### Target lattice parameter c of In4Se3 (Pnnm) and the corresponding share of Se replaced by S

We require the share of Se replaced by S that brings the lattice parameter c of In4Se3 (Pnnm) to 4.0701 Å (tolerance 0.0080 Å). Runs were made with the unnamed code at the LDA level. Runs are limited to 0, 8.3, 58.3, 83.3 and 100 %, and no intermediate settings are available.

A first calculation at 58.3 % yields 3.9663 Å. The value is below the target. With only one point the direction is unknown, so we tried 0 %, which gives 4.0932 Å. On a linear estimate the target lies at roughly 10.6 %, so the next run was at 8.3 %. It gives 4.0743 Å. That lies within tolerance, and no further runs are needed.